This search asks which of 12 crystals that contain tungsten has a volume per atom of 10.51 Å³, within 0.20 Å³. We calculate the volume per atom with PET-OMat-S in UPET 0.3.1, one candidate at a time. We already know the mean atomic mass of every candidate, as the following table shows.

```
candidate,mean atomic mass (u)
Sr2CdWO6 (I4/m),56.7
HfW2Si6 (C2/m),79.4
Ta2WMo3 (P4/mmm),138.9
CrW2O9 (P4/mmm),47.0
W3P2C (R32),104.2
NbWMo2 (Heusler),117.2
Co3Rh3W2 (Amm2),106.7
W2Mo (Fmmm),154.5
Ti4WC5 (R-3m),43.5
RuW (P4/mmm),142.5
WMo (Cmm2),139.9
HfTiW2O10 (Pmm2),53.9
```

The search draws on a trend from earlier results: crystals that contain tungsten with a higher mean atomic mass mostly have a larger volume per atom.

1. The first candidate is Ta2WMo3, with a volume per atom of 16.54 Å³.
2. To bring the value down, the next candidate is Ti4WC5, with a lower mean atomic mass of 43.5 u. It gives 10.24 Å³.
3. The last two results, joined by a straight line, point to a mean atomic mass of about 47.6 u. Of the candidates left, CrW2O9 lies closest with 47.0 u. It gives 14.04 Å³.

After three runs, the search stops with no crystal found. The results and the search rule place the mean atomic mass of the wanted crystal between 43.5 u and 47.0 u. No untried candidate lies in this interval. The nearest value comes from Ti4WC5, with 10.24 Å³.